Value of biaxial strain in the (001) plane giving a required in-plane stress for Co5NiPd (Cm)

For Co5NiPd (Cm), the biaxial strain in the (001) plane is varied until the in-plane stress is -6.43 GPa within 0.60 GPa. All runs use MACE-MPA-0 in MACE 0.3.16. Calculations can be run at -2, -1, +1 and +2 % only.

At +1 % the result is 2.79 GPa. So far the result is too high, and because more stretching needs more tensile stress, the search moves to -1 %: -3.14 GPa.

A straight line through the last two runs reaches the target at about -2.1 %. The nearest available setting, -2 %, gives -6.58 GPa. The result is within the tolerance, and the search stops.